# Searching crystals that contain aluminium for a target density

Which of 16 crystals that contain aluminium has a density of 6.8 g/cm³, within 0.1 g/cm³? The density is calculated with MACE-MPA-0+D3(BJ) in MACE, one candidate at a time. The mean atomic mass of each candidate is already known and is listed in the table below.

```
candidate           mean atomic mass (u)
SrHfAl2O6 (I-42m)                   41.6
YScAl2O6 (R3)                       28.4
NbAlFe2 (Heusler)                   57.9
Y2AlGaO6 (R-3)                      37.1
Mg4NbAlO8 (I-4)                     24.7
LuYAl2O6 (Imm2)                     41.4
LaYScAlO6 (R3)                      39.6
AlGa5N6 (R3)                        38.3
Sc2AlInN4 (P2/m)                    36.0
LaScAl2O6 (R3)                      33.4
Lu2AlGaO6 (P-6m2)                   54.3
AlGa3In2As6 (C222)                  76.3
AlGa2P2N (P3m1)                     40.4
Al2TeO6 (Cmmm)                      30.8
BaHfAl2O6 (R32)                     46.6
AlGaIn2Sb3As (Pm)                   95.8
```

Within crystals that contain aluminium, the density has mostly been higher where the mean atomic mass is higher, according to earlier results. This rule, limited to crystals that contain aluminium, steers the choice of candidates.

The first candidate is Sc2AlInN4, with a density of 5.5 g/cm³.

That is too low, so the next candidate has a higher mean atomic mass: Lu2AlGaO6, with 54.3 u. It gives 7.8 g/cm³.

The last two points, on a straight line, reach the target at a mean atomic mass near 46.3 u. The nearest candidate still untried is BaHfAl2O6 (46.6 u), which gives 7.0 g/cm³.

Joining the last two results by a straight line, the target falls at a mean atomic mass of roughly 44.7 u. Among those left, SrHfAl2O6 with 41.6 u is nearest, and its result is 6.8 g/cm³.

The search ends with this crystal, after four runs.